# A search over crystals of space group P3m1 for a chosen value of effective hole mass

Among 12 crystals of space group P3m1, we look for one with an effective hole mass of 0.405 mₑ, within 0.010 mₑ. The effective hole mass is calculated with r2SCAN+D4 in the unnamed plane-wave code for one candidate after another. For each candidate, the table lists the band gap from earlier calculations.

```
candidate    band gap (eV)
Mg3Zn2CdSe6            1.9
AlGaTeSe               1.2
In4Se3S                0.9
MgHg3S4                0.4
Ga3InSe2S2             1.5
Ga4TeSe2S              1.1
Al2GaSbAs2             0.4
MgZn4CdSe6             1.7
AlGa2AsP2              1.6
Al4TeSe2S              1.1
AlIn2AsP2              1.2
Al4Se3S                1.6
```

To choose the next candidate, we use a trend seen in earlier results for crystals of space group P3m1: where the band gap is larger, the effective hole mass is mostly larger as well. We begin with AlGaTeSe, for which the calculation gives 0.352 mₑ. Too low, then, and so the next candidate should have a larger band gap. We take Ga3InSe2S2 (1.5 eV) and find 0.399 mₑ. This value is within the tolerance, so this crystal is the one we wanted.